Using LAMMPS 22 Jul 2025 with rigid-ion Morse, several runs were made to find the share of Mg replaced by Zn at which Mg2GeO4 (spinel) has a volume per atom of 10.29 Å³, allowing a difference of 0.02 Å³. It should be kept in mind that runs are possible only at 0, 25, 50, 75 and 100 %.

A first run is made at 50 %, and it gives 10.20 Å³. Because the result is too low and the direction is not yet known, a second run is made at 100 %. This gives 10.04 Å³.

A straight line through the last two runs reaches the target at about 22 %. The nearest setting available is 25 %, which gives 10.29 Å³. The result is within the tolerance, so the search is complete after three runs.